Our goal here is a volume per atom of 9.2 Å³ for Si3SnO8 (C2/m), within 0.1 Å³. We vary the share of Si replaced by Ge and calculate each setting with PBEsol in ABINIT. The runs are limited to 0, 33.3, 66.7 and 100 %, and nothing in between.

At 66.7 %, our first calculation gives 9.6 Å³. That is too high, and one run doesn't tell us which way to go, so we try 100 % next, which gives 10.1 Å³.

The linear estimate from the last two runs puts the target at about 40 %. So we go to 33.3 %, the nearest setting we have, which gives 9.2 Å³. This one lands close enough to 9.2 Å³, inside the tolerance, and the search ends.